Among 10 crystals that contain boron, one with a volume per atom of 12.1 Å³, within 0.4 Å³, was sought. Candidates were calculated one after another with PBE, using the unnamed plane-wave code.

Below, the already known mean atomic mass is listed for every candidate.

```json
[
  {"candidate": "W2B (I4/mcm)", "mean atomic mass (u)": 126.16},
  {"candidate": "ScBAs2 (Cm)", "mean atomic mass (u)": 51.40},
  {"candidate": "FeCoB2 (Pbcm)", "mean atomic mass (u)": 34.10},
  {"candidate": "B3PN2 (Cmc2_1)", "mean atomic mass (u)": 15.24},
  {"candidate": "GaB5Sb3As3 (Cm)", "mean atomic mass (u)": 59.48},
  {"candidate": "Al2BN3 (P3m1)", "mean atomic mass (u)": 17.80},
  {"candidate": "TaMnB4 (Pmmm)", "mean atomic mass (u)": 46.52},
  {"candidate": "NiB (Cmcm)", "mean atomic mass (u)": 34.75},
  {"candidate": "AlGaW2B2 (Amm2)", "mean atomic mass (u)": 81.00},
  {"candidate": "B2PN (P-4m2)", "mean atomic mass (u)": 16.65}
]
```

Among crystals that contain boron, a higher mean atomic mass had mostly gone with a larger volume per atom in earlier results. The choice was guided by this. The search began with TaMnB4, which gave 8.6 Å³. To raise the value, AlGaW2B2 was calculated next, its mean atomic mass being 81.00 u and thus higher. The result was 11.8 Å³. This crystal matched the target of 12.1 Å³, and the search was ended after two runs.